Among 11 crystals that contain titanium, which has a density of states near the Fermi level of 1.38 states/eV per atom? We accept a deviation of 0.04 states/eV per atom. The density of states near the Fermi level comes from PBEsol+SOC calculations in VASP, one candidate at a time. The geometries come from an earlier relaxation with r2SCAN.

The table gives the known mean atomic mass of each candidate.

| candidate | structure | mean atomic mass (u) |
|---|---|---|
| TiAl6Mo | Cmmm | 38.2 |
| ZrTi2VN2 | Amm2 | 44.3 |
| TiNbC2 | P4/mmm | 41.2 |
| TiIr7 | Fm-3m | 174.2 |
| Ba2TiRuO6 | P4/mmm | 52.0 |
| Ti2Al | P6_3/mmc | 40.9 |
| NaTi2O4 | Imm2 | 26.1 |
| Ti2In | P6_3/mmc | 70.2 |
| TiPt | CsCl type | 121.5 |
| Hf3TiN4 | Pmmm | 79.9 |
| TiTaAl6 | Cmmm | 48.8 |

Earlier results for crystals that contain titanium link the two properties: a higher mean atomic mass usually means a higher density of states near the Fermi level. We use this to choose.

Starting with TiNbC2, we obtain 0.33 states/eV per atom. That is too low. So we take a crystal with a higher mean atomic mass: TiPt, at 121.5 u. It gives 1.38 states/eV per atom. This crystal fits. No further candidate is needed.